This search asks which of 12 crystals of four elements reaches a formation energy of -0.7006 eV/atom, within 0.0900 eV/atom. The formation energy is computed for a single candidate at each step, with PBEsol in the unnamed code. The table below lists the volume per atom for every candidate, taken from earlier calculations.

```
candidate    structure  volume per atom (Å³)
Ti2NbCr2N5         R3m                  9.22
Ti2NiIrSi4          Pm                 13.53
NiAuSn6Bi2          C2                 24.63
Zr2SiGeO8         Cmm2                 10.59
Mg2Zn2TeS3        P3m1                 23.01
CoNiSiGe        Pmn2_1                 12.22
CaNb2PbO6       P4/mmm                 12.89
NaGa2AgTe4         I-4                 31.68
B5SbAs3P           R3m                 13.98
Zn10Te3SeS6         P1                 21.85
HfZnCu2S4        I-42m                 19.20
TaNbVN3           Amm2                  9.94
```

Among crystals of four elements, a larger volume per atom has mostly gone with a higher formation energy in earlier results, which helps us decide what to try. Our first calculation is for Zr2SiGeO8, and it gives a formation energy of -2.7342 eV/atom. Too low. We move to NiAuSn6Bi2, whose volume per atom is larger at 24.63 Å³, and get -0.0970 eV/atom. A linear estimate from the last two results points to a volume per atom near 21.42 Å³. Among those left, Zn10Te3SeS6 is closest with 21.85 Å³, and its result is -0.6529 eV/atom. That lies close enough to -0.7006 eV/atom, so this is the crystal the search was meant to find.